### Finding the share of Pt replaced by Rh that sets the transverse speed of sound of Pt (fcc)

We look for the share of Pt replaced by Rh at which Pt (fcc) has a transverse speed of sound of 3.250 km/s. A deviation of up to 0.100 km/s is accepted. Each run is a PBEsol calculation with Quantum ESPRESSO. Only the settings 0, 25, 50, 75 and 100 % are available for runs.

The search begins at 25 %, with a result of 2.246 km/s.

The value is below the target. To find the direction, a second run is made at 75 %. The result is 3.214 km/s.

The result falls within the tolerance. The search is done, with two runs in total.